For Mg2SiGeO6 (Cc), we seek the strain along [001] under uniaxial stress that yields a transverse strain of 0.256 % to within 0.040 %, by means of r2SCAN calculations in VASP 6.6.1. No settings other than -2.4, -1.2, +1.2 and +2.4 % were included in the calculations.

The first calculation, at +2.4 %, gives −0.344 %. The result to date is too low. It is established that a crystal that is stretched in one direction usually shrinks across it, so the search continues with −1.2 %, for which a value of 0.252 % is obtained. As this matches 0.256 % within the tolerance, the procedure is complete after two runs.